The target is a Debye temperature of 377.3 K for CdO (rock salt), within 7.0 K. The setting to vary is share of Cd replaced by Zn. Each run uses PBE in the unnamed code. The settings at which a calculation may be performed are restricted to 0, 25, 50, 75 and 100 %.

Start at 25 %. The result is 354.5 K. Too low so far. One point cannot show the trend. The next run is at 0 %, and it gives 333.3 K. A linear estimate from the last two runs points to about 52 %. The run at 50 % is the nearest possible. Its value is 379.8 K. The target is met within the tolerance. That ends the search after three runs.